Sought is the strain along [1-100] under uniaxial stress at which LaAgSO (P3m1) has a mean nearest-neighbour distance of 2.374 Å, within 0.001 Å. Calculations with PBEsol in VASP are used. The settings available for runs are limited to 0, +1.2, +2.4 and +3.6 %.

The calculation at 0 % yields 2.392 Å. A result above the target was obtained at the very first setting, which lay at one end of the range. Only one direction was therefore left open, and +1.2 % was run next, giving 2.385 Å. A linear estimate from the last two runs puts the target near +3.1 %. At +3.6 %, the closest setting available, 2.374 Å is obtained. Since the target is reached within the tolerance, the search is complete.